The target is a mean nearest-neighbour distance of 2.515 Å for CdS (wurtzite), within 0.002 Å. To find the biaxial strain in the (11-20) plane that gives it, runs with PBEsol in VASP 6.6.1 were made. At present, runs can be set up at -2.4, -1.2, 0, +1.2 and +2.4 % only.

With the first setting, −2.4 %, the value is 2.506 Å. It is known that stretching a crystal usually moves its atoms apart. As the current value is too low, the next setting is 0 %, and it gives 2.525 Å. The last two runs, joined by a straight line, point to about −1.3 %. Taking the nearest setting, −1.2 %, gives 2.515 Å. With this, the search is complete after three runs.